**Locating a crystal of required volume per atom among crystals that contain magnesium**

The task is to find, among 10 crystals that contain magnesium, one with a volume per atom of 8.86 Å³ ± 0.70 Å³. The candidates are calculated one after another with WC in SIESTA 5.4.2. For all candidates the mean atomic mass is known in advance:

```
candidate             mean atomic mass (u)
Y3Mg2Tl (P-3m1)                       86.6
YMg2 (P6_3/mmc)                       45.8
Mg3SO2 (P-3m1)                        22.8
MgAg2 (cubic Laves)                   80.0
MgNi2O3 (P-3m1)                       31.6
MgH2 (Pa-3)                            8.8
Mg2Sn (antifluorite)                  55.8
Mg4In8SbAs3 (Cm)                      85.1
MgCd3Te4 (Amm2)                      109.0
Mg2ZnGeO4 (R3m)                       31.3
```

Among crystals that contain magnesium, earlier results show a common trend: the higher the mean atomic mass, the larger the volume per atom, in most cases. This trend directs the search. The search begins with Mg2ZnGeO4, and the result is 10.49 Å³. The result is above the target. The next candidate should have a lower mean atomic mass, and Mg3SO2 (mean atomic mass 22.8 u) gives 12.12 Å³. The rule of thumb fails for Mg3SO2, whose result moved away from the target. The mean atomic mass is a guide, not a complete description, and further candidates are needed. A candidate with a lower mean atomic mass should bring the value down. The next one is MgH2, whose mean atomic mass is 8.8 u, and it gives 9.15 Å³. Since this value is within the tolerance of the target, the crystal is the one sought, found after three runs.